### Locating the pressure that gives ZnAg2SnS4 (I-42m) a chosen change in volume per atom

This brief seeks the pressure that brings the change in volume per atom of ZnAg2SnS4 (I-42m) to -2.285 % within 0.300 %, using PBEsol in VASP. Only the following settings can be calculated: 1.5, 3, 4.5 and 6 GPa.

At 3 GPa, the first result is -4.062 %. The result falls short of the target. To find the direction, a second run is made at 4.5 GPa, which gives -5.789 %. From the last two runs, a linear estimate places the target at roughly 1.5 GPa. The run at 1.5 GPa, the nearest setting, yields -2.148 %. That meets the target of -2.285 % within the tolerance, and the search stops after three runs.